The task: find the pressure at which Ni3Sn4 (C2/m) has a lattice parameter b of 3.917 Å, give or take 0.008 Å. Each trial is a PBEsol calculation run in the unnamed code. For this exercise, a calculation can be done at 0, 5, 10, 15 and 20 GPa, but not in between or beyond these values.

We start at 0 GPa. The result is 4.035 Å. So far the result is too high. Here it helps that pressure usually shortens the lattice parameters. Following that, we move to 10 GPa, which gives 3.938 Å.

Since the last change went the right way but not far enough, the next setting is 20 GPa. It gives 3.867 Å. Using a linear estimate through the last two points gives about 13.0 GPa. The nearest setting is 15 GPa, and there the value is 3.900 Å. Settings 10 GPa and 15 GPa sit next to each other and bracket the target of 3.917 Å, but both results fall outside the tolerance. So there is no setting to report, only the closest one, 15 GPa, which gives 3.900 Å. Interpolating linearly between the two gives an estimate of about 12.8 GPa.